Using GPAW with PBEsol, I determine which of 8 crystals of space group Cmmm has a density of 6.46 g/cm³, to within 0.20 g/cm³, by calculating one candidate after another. Known beforehand is the mean atomic mass of each candidate, as listed here:

| candidate | mean atomic mass (u) |
|---|---|
| VFeO4 | 28.5 |
| InSbSe4 | 92.1 |
| Ti2NbRu3 | 82.0 |
| NbMoS4 | 52.8 |
| RbKAl2Cl8 | 38.5 |
| AlSbSe2O2 | 56.4 |
| HfTiN | 80.1 |
| ZrGa2 | 76.9 |

Guide for the search: among crystals of space group Cmmm, earlier results show that a higher mean atomic mass mostly comes with a higher density.

I begin with RbKAl2Cl8 and obtain a density of 2.47 g/cm³. With the result below the target, I go to a higher mean atomic mass and calculate ZrGa2 (76.9 u). It gives 7.37 g/cm³. The last value is too high. I continue with AlSbSe2O2, whose mean atomic mass of 56.4 u is lower, and get 5.56 g/cm³. I stopped the search after three runs. The results and the search rule point to a mean atomic mass between 56.4 u and 76.9 u for a crystal with a value near 6.46 g/cm³, yet no candidate I have not yet computed lies in this interval. Of the crystals computed, AlSbSe2O2 came closest, with 5.56 g/cm³.